Task: find which of 15 crystals that contain gallium has a volume per atom of 23.2 Å³, within 0.6 Å³. The volume per atom is calculated for one candidate at a time, with PBEsol in CP2K.

The table lists the known mean atomic mass of each candidate.

```
candidate           mean atomic mass (u)
GaIn6As6P (R3m)                    88.51
Sc2AlGaS5O (Cm)                    36.29
AlGaIn2O6 (P-6m2)                  42.23
Al2GaP3 (P3m1)                     36.10
AlGa2InSb4 (R3m)                   96.04
LiGaC (P6_3/mmc)                   29.56
Ga4Sb3P (P-4m2)                    84.39
Ga2SbP (P-4m2)                     73.05
GaAg (CsCl type)                   88.80
Al6GaAs6P (Imm2)                   50.87
Ga4SbAs2P (Pm)                     72.68
Ga4BSb3As2 (R3m)                   80.48
GaBiN2 (P4/mmm)                    76.68
Al2GaSbAs2 (I-4m2)                 65.88
Al3GaSbAs2P (Pm)                   56.66
```

In earlier results for crystals that contain gallium, mean atomic mass and volume per atom mostly rise together. A higher mean atomic mass points to a larger volume per atom. The next candidate is picked on that basis.

1. First candidate: AlGa2InSb4. Its volume per atom is 31.2 Å³.
2. The result is above target. We move to a lower mean atomic mass and pick Al2GaSbAs2 (65.88 u). Result: 25.5 Å³.
3. A linear estimate puts the target at about 53.71 u in mean atomic mass. The nearest candidate left is Al6GaAs6P, with 50.87 u. Result: 23.1 Å³.

This is the crystal in question, and the search is done.